At which biaxial strain in the (0001) plane does the minimum direct gap of AlBPN (P-6m2) come to 1.131 eV, within 0.004 eV? This is determined here by calculations with SCAN, carried out in GPAW. Structural relaxation was carried out in advance with PBE+D3(BJ), and the values were calculated for those structures. Runs can be performed at -0.75, 0, +0.75 and +1.5 %, and at no settings in between.

We start at +0.75 %, where the calculation yields 1.102 eV. To learn which way the value moves, a second run is made at +1.5 %, since the result so far is too low. This run gives 1.075 eV. From the last two runs, a linear estimate puts the target at about −0.06 %. The closest setting available is 0 %, and there the result is 1.129 eV. That value is close enough to the target of 1.131 eV, and no further runs are needed.

The following table gathers every run from the preceding description, in chronological order.

```json
[
  {"strain (%)": 0.75, "minimum direct gap (eV)": 1.102},
  {"strain (%)": 1.5, "minimum direct gap (eV)": 1.075},
  {"strain (%)": 0, "minimum direct gap (eV)": 1.129}
]
```